### A screen of films with (010) faces by ionisation energy

We looked among 15 films with (010) faces for one whose ionisation energy came to 5.87 eV, within 0.10 eV, calculating one candidate after another with PBE0@PBE in GPAW. All crystal structures had been relaxed beforehand using PBEsol. Earlier calculations had already given the band gap of each candidate, as listed below.

```
candidate,crystal structure,film,band gap (eV)
MgSnO2(010),P2_1/m,7.0 Å,3.5
AlInAsP(010),Pm,10.2 Å,2.1
Ta2O5(010),Pmmn,19.5 Å,3.5
PbF2(010),Pnma,5.8 Å,6.4
SnSiO4(010),Cmmm,9.7 Å,3.8
Al2In2As3P(010),Cm,10.3 Å,2.1
HfSiO4(010),Cmmm,9.8 Å,3.7
Zn2SeS(010),Cm,9.7 Å,4.1
YIn2N3(010),Immm,4.8 Å,2.0
Ca2ZrSnS6(010),P2_1/c,3.5 Å,2.8
SiGeN2O(010),Cc,11.3 Å,4.6
ZrHfO4(010),Pc,5.0 Å,5.9
MgSiN2(010),Pna2_1,12.9 Å,5.0
Si5Ge(010),Imm2,"17.4 Å, H-capped",2.0
ZnCdF4(010),Cmmm,14.0 Å,6.0
```

Earlier results for films with (010) faces showed that those with a larger band gap mostly had a higher ionisation energy, and this guided the choice.

The calculation for SiGeN2O(010), the first candidate, gave 7.90 eV. The value was too high, pointing to a smaller band gap. The next candidate, Ca2ZrSnS6(010) with 2.8 eV, gave 6.27 eV. That was too high, so the next candidate had a smaller band gap: AlInAsP(010), with 2.1 eV. It gave 5.97 eV. With that result, the search had found its crystal after three runs.